Finding the pressure that gives WMoTe2S2 (P-6m2) the lattice parameter a we want

I searched for the pressure at which the lattice parameter a of WMoTe2S2 (P-6m2) is 3.220 Å, give or take 0.004 Å, using MACE-MPA-0+D3(BJ) in MACE. Runs are possible at 0, 2, 4 and 6 GPa and at no setting in between.

The first run, at 0 GPa, gave 3.299 Å. With the current value too high, and given that pressure usually shortens the lattice parameters, the sensible next step was 2 GPa. It produced 3.267 Å. From a linear estimate through the last two runs, the target should be at about 4.9 GPa. At 4 GPa, the nearest available setting, the result was 3.241 Å. Drawing a straight line through the last two results puts the target near 5.6 GPa, so I went to the closest setting, 6 GPa, and got 3.220 Å. That was close enough, so the search ended after four runs.